### Target volume per atom of MnRuO4 (Pmmm) and the biaxial strain in the (001) plane that yields it

We search for the biaxial strain in the (001) plane at which the volume per atom of MnRuO4 (Pmmm) reaches 9.33 Å³ within 0.02 Å³, using PBEsol calculations in VASP. The available settings are limited to -3, -2, -1 and 0 %.

We start at 0 % and obtain 9.75 Å³. So far the result is too high. From physics, stretching a crystal usually gives it more volume. This points to -1 %, and the run gives 9.60 Å³. From a straight line through the two most recent runs, the target lies at roughly -2.8 %. At -3 %, the closest available setting, we find 9.34 Å³. This value is within the tolerance, which ends the search.